This section finds the pressure at which the density of Al2GaBAs4 (Cm) comes to 4.39 g/cm³, within 0.01 g/cm³, using calculations with PET-MAD-S 1.6 in UPET 0.3.1. Calculations are available only at 0, 1, 2 and 3 GPa.

The calculation at 0 GPa, the first in the series, gives 4.33 g/cm³.

So far the value is too low. It is known that pressure raises the density, and this points to 1 GPa as the next setting. The calculation there gives 4.39 g/cm³.

With 4.39 g/cm³ at 1 GPa, the target is met. The search needed two runs.